### Matching a target minimum direct gap across crystals that contain gallium

We search 9 crystals that contain gallium for a minimum direct gap of 1.345 eV within 0.060 eV, calculating each candidate separately with PBEsol in VASP. The following table lists the mean nearest-neighbour distance for each candidate, taken from earlier calculations.

| candidate | mean nearest-neighbour distance (Å) |
|---|---|
| GaAlN2 (P4/nmm) | 2.032 |
| GaAgSnS4 (I-4) | 2.337 |
| ZnAlGaS4 (I-4) | 2.277 |
| Ga2CdS4 (spinel) | 2.464 |
| GaAl3As4 (Pmm2) | 2.457 |
| GaCuTe2 (I-42d) | 2.568 |
| AlGaBi2O6 (P-6m2) | 1.992 |
| GaAg2BiS4 (I-42m) | 2.394 |
| Ga3AlN4 (Cm) | 1.919 |

Among crystals that contain gallium, a larger mean nearest-neighbour distance mostly goes with a smaller minimum direct gap, according to earlier results. The search uses this to pick candidates. The search begins with Ga3AlN4, which gives 2.393 eV. Too high, so we choose ZnAlGaS4, whose mean nearest-neighbour distance is larger at 2.277 Å. Its result is 2.848 eV. With ZnAlGaS4, the value moves away from the target, which shows that the mean nearest-neighbour distance is not the only factor at work. Since the value is too high, we move to a larger mean nearest-neighbour distance and calculate GaCuTe2 (2.568 Å), which yields 0.347 eV. The last two results, joined by a straight line, point to a mean nearest-neighbour distance of about 2.452 Å. Of the candidates left, GaAl3As4 lies closest with 2.457 Å. It gives 1.337 eV. The result falls within the tolerance of the target, so this crystal is the one sought, found after four runs.